Target density for Ti3Cu5IrW (Amm2), varying the pressure

Goal: find the pressure at which the density of Ti3Cu5IrW (Amm2) reaches 10.92 g/cm³, within 0.02 g/cm³. Calculations with LDA in SIESTA 5.4.2 answer this. Calculations are available at 0, 2, 4, 6 and 8 GPa and at no other settings.

A first calculation at 8 GPa yields 11.01 g/cm³. Pressure raises the density. With the current value too high, that points to 4 GPa, which gives 10.83 g/cm³.

A linear estimate from the last two runs points to about 6.0 GPa. The closest available setting, 6 GPa, gives 10.92 g/cm³. The search ends with this run, as the result lies within the tolerance.